Screening crystals that contain oxygen by band gap

The aim is to find, among 9 crystals that contain oxygen, a crystal whose band gap is 0.4 eV within 0.1 eV. We use PBE+SOC in Elk and calculate one candidate at a time. Structure relaxation had been done separately, with PBEsol.

The mean atomic mass is already known for every candidate and is listed below.

```
candidate,structure,mean atomic mass (u)
CaTiO3,cubic perovskite,27.19
MgO,rock salt,20.15
AlBiO3,cubic perovskite,56.79
BaTiO3,cubic perovskite,46.64
CeO,rock salt,78.06
SrTiO3,cubic perovskite,36.70
WO3,ReO3 type,57.96
SrO,rock salt,51.81
AlBiO3,P4mm,56.79
```

Earlier work on crystals that contain oxygen shows that their band gaps mostly fall as their mean atomic masses grow, so the mean atomic mass of a candidate is a fair guide to its band gap.

1. First we calculate CeO and obtain 0.0 eV.
2. The result is below the target. Next is WO3, with a lower mean atomic mass of 57.96 u, which gives 0.4 eV.

The search ends here, since this crystal is the one sought.